Setting the number of layers to reach a chosen ionisation energy in CdH2O2 (P-3m1)

The task is to set the number of layers so that the ionisation energy of CdH2O2 (P-3m1) is 4.477 eV, give or take 0.007 eV. We use LDA calculations in GPAW 26.7.0. The structures used here come from an earlier relaxation with r2SCAN+rVV10. The runs are limited to 1, 2, 3 and 4 layers.

The first result, at 4 layers, is 4.414 eV. The search started at one end of the range, and the result was too low. That leaves only the settings on one side. I chose 3 layers for the next run. The result was 4.437 eV.

The last change was in the right direction. It was not enough, so we go on to 2 layers. This gives 4.481 eV. This result is within the tolerance. The search took three runs in total.